Here, 14 crystals of space group R-3c are candidates. One of them should have a bulk modulus of 185.80 GPa, within 4.00 GPa. The candidates are calculated one by one with PBEsol, using the unnamed plane-wave code.

Earlier work provides formation energy for each candidate, as listed in the following table.

```
candidate  formation energy (eV/atom)
Ti2O3                         −3.0080
Zr3C2                         −0.6958
Al2S3                         −1.1128
AgAu2Sn3                      −0.1493
Ni2CuSn3                      −0.2258
LiNbO3                        −2.6029
Cs6BrCl3O                     −1.7566
Sc2O3                         −3.6059
Cu2AgSn3                      −0.0191
In2S3                         −0.5895
Sr3LiAsO6                     −2.4417
NaBiO3                        −1.1473
LiBiO3                        −1.2457
LiTaO3                        −2.7496
```

Earlier results for crystals of space group R-3c show that those with a higher formation energy mostly have a lower bulk modulus. This is used to guide the choice.

The first candidate is LiNbO3. Its bulk modulus comes out as 152.35 GPa. The value is too low. The next candidate, Sc2O3, has a lower formation energy (−3.6059 eV/atom). For it, 186.52 GPa is obtained. The search ends with Sc2O3. Its result, 186.52 GPa, meets the target of 185.80 GPa. The total is two runs.